This workflow searches for the share of Se replaced by S that brings the lattice parameter a of Li2Se (antifluorite) to 5.7971 Å (tolerance 0.0100 Å). Each run is a PBEsol calculation in VASP 6.6.1. The permitted settings are fixed at 0, 25, 50, 75 and 100 %, and no other values can be requested.

At 100 %, the initial run yields 5.6538 Å. With the first run at the limit of the range giving too low a value, the remaining settings all lie on one side of it. Of these, 50 % is taken next. The result is 5.8010 Å. The value of 5.8010 Å at 50 % is within tolerance, so the search is complete after two runs. For reference, interpolating between runs places exactly 5.7971 Å at around 51.3 %.